Among 12 crystals of three elements, we look for one whose volume per atom comes to 12.42 Å³, allowing 0.10 Å³. The volume per atom is obtained with SevenNet-0 in SevenNet 0.13.0, candidate by candidate. Already available for all candidates is the mean atomic mass, listed in the following table.

```
candidate          mean atomic mass (u)
Na5ReO6 (C2/m)                    33.10
AlFeCo2 (Heusler)                 50.17
Fe4SbP (P4mm)                     62.69
Nb2GeC (P6_3/mmc)                 67.61
V6SiGe (Pm-3)                     50.80
TaRuSi (Ima2)                    103.37
InCuO2 (P6_3/mmc)                 52.59
ZrHfO4 (Pban)                     55.62
Ta2Nb4C3 (C2/m)                   85.51
Hf3Nb2N5 (R-3m)                   79.13
Sc3GaO6 (R32)                     30.06
MgPdO2 (Pmna)                     40.68
```

Earlier results for crystals of three elements show that those with a higher mean atomic mass mostly have a larger volume per atom. This trend guides the choice of candidates.

1. Calculated first, TaRuSi has a volume per atom of 14.80 Å³.
2. With the last value too high, Fe4SbP is taken next, as its mean atomic mass (62.69 u) is lower. The calculation yields 13.30 Å³.
3. According to a straight line through the two most recent results, the target corresponds to a mean atomic mass of about 38.82 u. Of the crystals not yet calculated, MgPdO2, with 40.68 u, lies nearest, and it gives 12.53 Å³.
4. Fitting a straight line to the last two results gives about 37.54 u as the mean atomic mass for the target. With 33.10 u, Na5ReO6 is the nearest candidate left, and it comes out at 12.48 Å³.

This crystal is the one sought, and the search ends after four runs.